The lattice parameter c of MnNiSi (P6_3/mmc) is to be brought to 5.0987 Å, within 0.0050 Å. The required pressure is found by runs with MACE-MPA-0, done in MACE. No settings other than 0, 1.5, 3 and 6 GPa can be used for the runs.

First, 0 GPa is tried. It gives 5.1312 Å. The present value is too high. The side to search is set by a known relation: pressure usually shortens the lattice parameters. Accordingly 3 GPa is used. It yields 5.0740 Å. A straight line through the last two results points to about 1.7 GPa. The closest available setting, 1.5 GPa, gives 5.1019 Å. This lies within the tolerance of the target. The search is finished after three runs.

The table below lists each run from the text above. The order is that in which the runs were made.

| pressure (GPa) | c (Å) |
|---|---|
| 0 | 5.1312 |
| 3 | 5.0740 |
| 1.5 | 5.1019 |